Finding the strain along [001] under uniaxial stress at which ScAlInN3 (Imm2) reaches a target band gap

Which strain along [001] under uniaxial stress gives ScAlInN3 (Imm2) a band gap of 2.50 eV, within 0.01 eV? Runs with r2SCAN in VASP are carried out until this is settled. The geometries entering these calculations come from an earlier relaxation with PBEsol. Each run must use one of the following settings: -1.5, -1, -0.5 and 0 %.

We begin at 0 % and obtain 2.42 eV.

An extreme setting was tried first. Its result falls short of the target, which leaves settings on one side only. Next: -1 %, with 2.49 eV.

With this value the target of 2.50 eV is met within the tolerance, and the search is finished.